To find which of 9 crystals that contain nitrogen reaches a minimum direct gap of 0.9 eV (within 0.1 eV), candidates were run one by one with optB88-vdW in CP2K. Already available for all candidates is the mean atomic mass, shown below.

```
candidate  structure  mean atomic mass (u)
AlB3As2N2       Pmm2                 29.66
BN              Fmm2                 12.41
Sc2AlInN4       P3m1                 35.97
GaAlN2          R-3m                 31.18
AlBN2            R3m                 16.45
GaN         wurtzite                 41.87
Al2GaN3        I-4m2                 27.62
YSc2InN4       I-4m2                 43.71
AlBPN          P-6m2                 20.69
```

Within crystals that contain nitrogen, the mean atomic mass and the minimum direct gap have tended to move in opposite directions: those with a higher mean atomic mass mostly have a smaller minimum direct gap. This informs the choice.

First up is AlB3As2N2, at 1.1 eV. The value is above target. A higher mean atomic mass should help, so GaAlN2 (mean atomic mass 31.18 u) was run next and gives 2.5 eV. The result for GaAlN2 moved away from the target, against the rule of thumb, so mean atomic mass is not all that counts. The search continues. Next, YSc2InN4, picked for its higher mean atomic mass of 43.71 u because the last value was too high. It returns 0.8 eV. Since this crystal fits, the search stops after three runs.